To find which of 9 crystals of space group Pm-3m that contain boron has a lattice parameter a of 5.02 Å within 0.04 Å, I calculated the lattice parameter a for one candidate at a time with PET-OMat-S in UPET.

The mean atomic mass of each candidate, known in advance, is listed here.

| candidate | mean atomic mass (u) |
|---|---|
| Gd3AlB | 101.9 |
| LuRh3B | 98.9 |
| CaB6 | 15.0 |
| CeB6 | 29.3 |
| LaB6 | 29.1 |
| MgB6 | 12.7 |
| La3InB | 108.5 |
| AlFe3B | 41.1 |
| GdB6 | 31.7 |

Among crystals of space group Pm-3m that contain boron, a higher mean atomic mass has mostly gone together with a larger lattice parameter a in earlier results, and we can use that to pick candidates.

The calculation for LaB6, the first candidate, gives 4.15 Å. Too low. A higher mean atomic mass should help, so LuRh3B is next, with a mean atomic mass of 98.9 u, and it gives 4.16 Å. We are below the target, so I chose La3InB, which has a higher mean atomic mass (108.5 u). The calculation gives 5.33 Å. The linear estimate through the last two runs is a mean atomic mass near 106.0 u. The best match left is Gd3AlB, with 101.9 u, giving 5.04 Å. So this crystal is the one, found after four runs.